## SiC (R3m): finding the biaxial strain in the (0001) plane that gives a chosen density

We seek the biaxial strain in the (0001) plane at which the density of SiC (R3m) comes to 3.081 g/cm³, within 0.010 g/cm³. Each run is a calculation with PBEsol in VASP 6.6.1. Runs are possible at 0, +1, +2 and +3 % and at no other setting.

We begin at 0 %. The result is 3.216 g/cm³. The value so far is too high. It is known that stretching a crystal usually lowers its density. The next setting is therefore +2 %, on the side this points to. It gives 3.104 g/cm³. A further step in the same direction is needed. The run at +3 % gives 3.049 g/cm³. The search ends without a setting that meets the tolerance. The target of 3.081 g/cm³ is bracketed by the results for +2 % and +3 %, which are neighbours. Of these, +2 % comes closest, with 3.104 g/cm³. Between the two results, a straight line meets the target near +2.4 %.